**A target minimum direct gap among crystals that contain niobium**

Which of these 13 crystals that contain niobium has a minimum direct gap of 1.17 eV, within 0.10 eV? We calculate the minimum direct gap one candidate at a time with r2SCAN+D3(BJ)-ATM in the unnamed code. Earlier calculations give the mean nearest-neighbour distance of each candidate. The table below lists them.

| candidate | mean nearest-neighbour distance (Å) |
|---|---|
| K2TaNbO6 (Pm) | 2.10 |
| NbReMoS6 (Cm) | 2.40 |
| NbCl5 (I4/m) | 2.34 |
| NbBiC2 (P6_3mc) | 2.12 |
| LaNbO4 (I4_1/a) | 1.97 |
| KNbO3 (P4mm) | 2.09 |
| Li2TaNbO6 (R-3) | 1.97 |
| TaNbSe5 (P1) | 2.51 |
| NbSbO4 (P2_1/c) | 1.92 |
| LiNbO2 (P6_3/mmc) | 2.11 |
| Sr2LaNbO6 (Fm-3m) | 2.22 |
| Nb2O5 (C2/m) | 1.85 |
| Na3LiNb4O12 (C2) | 1.97 |

The choice follows a trend seen for crystals that contain niobium. Earlier results show that a larger mean nearest-neighbour distance mostly comes with a smaller minimum direct gap.

1. For K2TaNbO6, the first candidate, the minimum direct gap is 2.71 eV.
2. Since that is too high, we choose NbCl5, with a larger mean nearest-neighbour distance of 2.34 Å, and obtain 2.02 eV.
3. Above the target, so a larger mean nearest-neighbour distance is next: TaNbSe5 with 2.51 Å. Result: 0.38 eV.
4. Drawing a line through the last two points, the target sits near a mean nearest-neighbour distance of 2.43 Å. NbReMoS6 comes closest with 2.40 Å and gives 1.13 eV.

That matches the target 1.17 eV within the tolerance, so this is the crystal we wanted.